The goal is to find, among 11 films with (001) faces, one with an ionisation energy of 6.57 eV ± 0.09 eV. Each candidate is calculated with PBE+D3 in CP2K. Before these calculations, all structures had been relaxed with PBEsol.

Earlier calculations give the following values of band gap for the candidates.

| candidate | crystal structure | film | band gap (eV) |
|---|---|---|---|
| KCl(001) | rock salt | 9.4 Å | 5.060 |
| Mg5Zn2O7(001) | C2/m | 13.2 Å | 1.968 |
| BaCl2(001) | Pnma | 18.7 Å | 5.115 |
| Mg2ZnO3(001) | Immm | 17.9 Å | 1.381 |
| Na3PS4(001) | I-43m | 6.9 Å | 2.599 |
| LiAlO2(001) | P4_12_12 | 4.7 Å | 3.537 |
| Hg2P3Cl(001) | C2/c | 3.7 Å | 1.933 |
| Al2O3(001) | C2/m | 10.9 Å | 2.697 |
| BaI2(001) | Pnma | 21.1 Å | 3.525 |
| LaGaO3(001) | Pnma | 11.0 Å | 2.544 |
| MgSiO3(001) | C2/c | 7.4 Å | 3.012 |

The choice of candidate follows a trend seen in earlier results for films with (001) faces: a larger band gap mostly comes with a higher ionisation energy.

Starting with MgSiO3(001), we obtain an ionisation energy of 5.98 eV.

The result is below the target. We move to a larger band gap and try LiAlO2(001) (3.537 eV), which gives 6.16 eV.

A straight line through the last two results puts the target at a band gap of about 4.733 eV. Of the remaining candidates, KCl(001) comes nearest (5.060 eV) and gives 6.24 eV.

Too low. The next candidate, BaCl2(001), has a larger band gap of 5.115 eV and gives 6.61 eV.

The search therefore ends here, with this crystal as the one sought.